Which of 10 rhenium-doped crystals has a substitution energy of 2.385 eV, within 0.300 eV? We calculate the substitution energy for one candidate at a time, using r2SCAN in the unnamed plane-wave code.

Below is the distance to the site's neighbours of each candidate. These numbers are from earlier calculations.

\begin{tabular}{lrrr}
\hline
candidate & crystal structure & defect & mean distance to neighbours (Å) \\
\hline
Nb3Mo13 & Pm-3m & Re-doped, cell of 32 atoms & 2.734 \\
Cu2ZnSnSe4 & I-42m & Re-doped, cell of 40 atoms & 2.391 \\
AlRu & CsCl type & Re-doped, cell of 32 atoms & 2.570 \\
GaP & zinc blende & Re-doped, cell of 32 atoms & 2.292 \\
SnS & Pnma & Re-doped, cell of 32 atoms & 2.373 \\
ZrO2 & P4\_2/nmc & Re-doped, cell of 48 atoms & 1.985 \\
Ni & fcc & Re-doped, cell of 27 atoms & 2.473 \\
MgO & rock salt & Re-doped, cell of 54 atoms & 2.185 \\
ZnS & P6\_3mc & Re-doped, cell of 48 atoms & 2.318 \\
Si3N4 & P31c & Re-doped, cell of 28 atoms & 1.954 \\
\hline
\end{tabular}

Among rhenium-doped crystals, a larger distance to the site's neighbours mostly goes with a lower substitution energy. This is known from earlier results. It guided my choice. First we calculate Re-doped ZrO2. It gives 8.438 eV. The value is too high, so the next crystal needs a larger distance to the site's neighbours. We try Re-doped Cu2ZnSnSe4 (2.391 Å) and get 2.294 eV. The target is met by Re-doped Cu2ZnSnSe4, at 2.294 eV. In total we made two runs.